# Searching among films with (0001) faces for a chosen minimum direct gap

Among 10 films with (0001) faces, the aim is to find one with a minimum direct gap of 3.787 eV, within 0.100 eV. The minimum direct gap is calculated with PBEsol in VASP 6.6.1, one candidate at a time. Earlier calculations give the mean nearest-neighbour distance of each candidate. The values are listed below.

| candidate | crystal structure | film | mean nearest-neighbour distance (Å) |
|---|---|---|---|
| Mg2Pt3O8(0001) | R-3m | 14.5 Å | 2.011 |
| SiO2(0001) | P3_221 | 16.4 Å | 1.606 |
| GaIn3O6(0001) | – | 10 Å, Ga at the surface | 2.012 |
| MgSnO3(0001) | R-3 | 9.4 Å | 1.993 |
| Na3Sb(0001) | P6_3/mmc | 18.9 Å | 3.095 |
| Y3ScO6(0001) | – | 10 Å, Sc at the surface | 2.108 |
| Lu2O3(0001) | P-3m1 | 17.2 Å | 2.219 |
| AlGa3O6(0001) | – | 9 Å, Al at the surface | 1.877 |
| YbMg2Sb2(0001) | P-3m1 | 7.4 Å | 2.844 |
| CaCd2Sb2(0001) | – | 8 Å, Cd at the surface | 2.845 |

Earlier work on films with (0001) faces links the mean nearest-neighbour distance to the minimum direct gap inversely. Where the mean nearest-neighbour distance is larger, the minimum direct gap mostly falls. This guides the selection.

The first candidate is MgSnO3(0001). Its minimum direct gap comes out as 3.162 eV. The target lies above this value. The next crystal should have a smaller mean nearest-neighbour distance, and AlGa3O6(0001), at 1.877 Å, is chosen. Its result is 3.109 eV. For AlGa3O6(0001), the value moved the wrong way. The mean nearest-neighbour distance alone does not determine the result. Further candidates are examined. Since the result is too low, a candidate with a smaller mean nearest-neighbour distance is chosen. SiO2(0001) has a mean nearest-neighbour distance of 1.606 Å and gives 3.830 eV. With this result the sought crystal is found. The search is complete.